### Searching crystals that contain selenium for a crystal with a wanted effective hole mass

This search covers 12 crystals that contain selenium and targets an effective hole mass of 2.32 mₑ within 0.05 mₑ. The effective hole mass is calculated for each candidate in turn, with PBE+D3(BJ) in Quantum ESPRESSO.

We start from the band gap of the candidates, as found in earlier calculations.

| candidate | structure | band gap (eV) |
|---|---|---|
| AlAuSe2 | Pmn2_1 | 0.3 |
| In4SeS3 | P3m1 | 0.6 |
| MgAl2Se2S2 | R-3m | 2.3 |
| SeO2 | Pmc2_1 | 3.5 |
| Bi2SeSCl2 | Pmc2_1 | 1.7 |
| GaInSe2 | P-3m1 | 0.4 |
| In4Se3S | P-6m2 | 0.3 |
| GaInSe2 | P6_3mc | 0.4 |
| As2Se3S11 | P-1 | 0.8 |
| BiSbTeSe2 | R3m | 0.3 |
| AlGaTl2Se3S | P3m1 | 0.3 |
| ZnHg2Se3 | C2 | 0.7 |

We are guided by a trend from earlier results for crystals that contain selenium: a larger band gap mostly comes with a larger effective hole mass.

MgAl2Se2S2 comes first, and its effective hole mass is 0.97 mₑ. The value is too low, and SeO2, having a larger band gap of 3.5 eV, is therefore examined. It gives 2.34 mₑ. This is the crystal we were after, which completes the search.